We search among 12 crystals of two elements for one with a maximum zone-centre phonon frequency without LO shift of 152.15 cm⁻¹. A difference of 10.00 cm⁻¹ is allowed. Each candidate is calculated in turn with PET-OMat-S in UPET 0.3.1. We start from the mean atomic mass, which is known for all candidates:

| candidate | mean atomic mass (u) |
|---|---|
| Ni3P (Cu3Au type) | 51.8 |
| PtBi4 (P4/nbm) | 206.2 |
| HfOs (CsCl type) | 184.4 |
| SrS (rock salt) | 59.8 |
| NiPd (P4/mmm) | 82.6 |
| LaAl (CsCl type) | 82.9 |
| TaW4 (Fmmm) | 183.3 |
| La3Ga (Cu3Au type) | 121.6 |
| MgSn3 (P6_3/mmc) | 95.1 |
| SiGe11 (Cm) | 68.9 |
| Al7Pd3 (Im-3m) | 50.8 |
| CoCu (CsCl type) | 61.2 |

For crystals of two elements, earlier results link mean atomic mass and maximum zone-centre phonon frequency without LO shift. Where the mean atomic mass is higher, the maximum zone-centre phonon frequency without LO shift is mostly lower. This helps us pick candidates.

Our first choice is SrS. The calculated maximum zone-centre phonon frequency without LO shift is 172.50 cm⁻¹. The result is too high. A crystal with a higher mean atomic mass should help. We choose SiGe11, at 68.9 u, and get 367.37 cm⁻¹. The result for SiGe11 moved away from the target, against the rule of thumb. So the mean atomic mass is not all that counts. We continue the search. Next, HfOs was chosen for its higher mean atomic mass of 184.4 u, since the previous value was too high. It yields 145.39 cm⁻¹. The result is close enough to 152.15 cm⁻¹, and the search stops here.